At what biaxial strain in the (010) plane does Al2GaInO6 (Cm) attain a minimum direct gap of 4.952 eV, to within 0.010 eV? Calculations with HSE06 in the unnamed plane-wave code are used to answer this. The calculations were performed on structures that had been relaxed with PBEsol beforehand. Within this study, a crystal can be evaluated at -3, -2, -1 and 0 % only.

A first calculation is made at 0 % and returns 4.807 eV. The first run used the extreme setting, and the value it gave is too low. Only settings on one side of the range remain, so -1 % is tried next. It gives 4.948 eV. This value satisfies the tolerance, and the search therefore ends.